The question is which of 11 films that contain indium has a surface energy of 0.644 J/m², to within 0.060 J/m². We answer it with MACE-MPA-0+D3(BJ) calculations in MACE 0.3.16, one candidate at a time. The table below lists the mean nearest-neighbour distance of each candidate from earlier calculations.

| candidate | crystal structure | film | mean nearest-neighbour distance (Å) |
|---|---|---|---|
| AlInAs2(11-20) | P3m1 | 6.2 Å | 2.49 |
| Al2GaIn2As5(010) | Cm | 6.2 Å | 2.47 |
| In2Si2O7(110) | C2/m | 10.4 Å | 1.73 |
| InGaZnO4(11-20) | R3m | 5.0 Å | 1.95 |
| GaIn2AsP2(010) | Imm2 | 12.3 Å | 2.45 |
| Al3In3Sb2AsP3(10-10) | P31m | 18.9 Å | 2.49 |
| TaInO4(001) | P2/c | 10.4 Å | 1.96 |
| YSc2In3N6(100) | C2/m | 9.8 Å | 2.18 |
| YScIn2N4(010) | C2/m | 8.3 Å | 2.23 |
| Ga4InAs2P3(11-20) | R3m | 4.0 Å | 2.37 |
| InSe(010) | Pnnm | 5.5 Å | 2.82 |

Earlier results for films that contain indium show that those with a larger mean nearest-neighbour distance mostly have a lower surface energy, and this trend guides the choice among the candidates.

1. We start with Ga4InAs2P3(11-20), whose surface energy comes out at 0.748 J/m².
2. The value exceeds the target, and we choose GaIn2AsP2(010), whose mean nearest-neighbour distance is larger at 2.45 Å. It gives 0.853 J/m².
3. The calculation for GaIn2AsP2(010) runs against the rule of thumb and moves away from the target, so factors besides mean nearest-neighbour distance play a role. We continue. Since the result is too high, the next candidate has a larger mean nearest-neighbour distance. For AlInAs2(11-20) (2.49 Å), we obtain 0.677 J/m².

With this result, the search finds the crystal that matches the target of 0.644 J/m².